Using PBEsol in VASP 6.6.1, the band gap was calculated for one candidate at a time, to find which of 14 films that contain zinc reaches 2.194 eV, within 0.100 eV. The mean nearest-neighbour distance of each candidate is known from earlier calculations and listed below.

| candidate | crystal structure | film | mean nearest-neighbour distance (Å) |
|---|---|---|---|
| ZnCdSe2(11-20) | P3m1 | 4.1 Å | 2.421 |
| Zn3Cu3Si2(100) | – | 7 Å, Zn at the surface | 2.490 |
| Zn2Te3O8(001) | C2/c | 17.3 Å | 1.922 |
| ZnSnSb2(001) | P-4m2 | 9.4 Å | 2.849 |
| ZnCdSeS(11-20) | P3m1 | 8.1 Å | 2.363 |
| Mg2Zn2Te3S(010) | Cm | 6.4 Å | 2.480 |
| ZnCdHgTe3(11-20) | P3m1 | 6.7 Å | 2.684 |
| BaZnAsF(100) | P4/nmm | 4.2 Å | 2.484 |
| Ca2Mg10Zn3O15(100) | – | 13 Å, Ca at the surface | 2.051 |
| MgZn2S3(100) | I-4m2 | 5.8 Å | 2.303 |
| MgZn2Se3(11-20) | P3m1 | 6.1 Å | 2.419 |
| ZnAlCu3(001) | – | 8 Å, Zn at the surface | 2.453 |
| Zn5Se2S3(11-20) | R3m | 5.8 Å | 2.303 |
| MgZn2O3(100) | Cmc2_1 | 4.9 Å | 1.892 |

Earlier results for films that contain zinc show that those with a larger mean nearest-neighbour distance mostly have a smaller band gap. This guides the choice of the next candidate. A first calculation for Mg2Zn2Te3S(010) yields a band gap of 1.932 eV. That is too low, so a crystal with a smaller mean nearest-neighbour distance comes next: MgZn2Se3(11-20), with a mean nearest-neighbour distance of 2.419 Å. It gives 2.155 eV. The search is finished: this is the crystal that was sought, found after two runs.